This search finds the strain along [100] under uniaxial stress that brings the minimum direct gap of BaAgSeF (P4/nmm) to 2.337 eV, with a tolerance of 0.005 eV. All runs were done with M06-SX in VASP. Keep in mind that the geometries come from an earlier relaxation with HSE06. For this question, the choice is limited to 0, +1, +2 and +3 %, since those are the only settings at which runs are possible.

Starting at 0 %, we obtain 2.402 eV. Starting from an extreme setting, the first result was too high. Settings on that side are exhausted by definition, so we move inward to +1 %. The result there is 2.370 eV.

Drawing a straight line through the last two results, the target falls at about +2.0 %. The nearest setting we can use is +2 %. It gives 2.338 eV. That meets the target within the tolerance, which ends the search after three runs.